Target: an elastic constant C44 of 85 GPa, within 3 GPa, among 10 crystals of space group P-6m2. Candidates are computed in turn with SevenNet-0 in SevenNet 0.13.0.

Each candidate's formation energy, taken from earlier calculations:

\begin{tabular}{lr}
\hline
candidate & formation energy (eV/atom) \\
\hline
TiCo2Ag & 0.098 \\
Sc4AgPb & -0.306 \\
Sc2AlInO6 & -2.852 \\
ZrHf3N4 & -1.742 \\
Co4NiGe & -0.013 \\
AlGaIn2Se6 & -0.501 \\
YFeNi3Pt & -0.381 \\
TiCu2Mo & 0.105 \\
AlGaIn2S6 & -0.616 \\
AlGaIn2O6 & -2.028 \\
\hline
\end{tabular}

The choice is guided by earlier results for crystals of space group P-6m2: a higher formation energy has mostly come with a lower elastic constant C44.

The first candidate, Co4NiGe, gives 27 GPa. To go up, the next choice is AlGaIn2O6, whose formation energy of -2.028 eV/atom is lower. It gives 86 GPa. The result meets the target of 85 GPa, which ends the search with this crystal.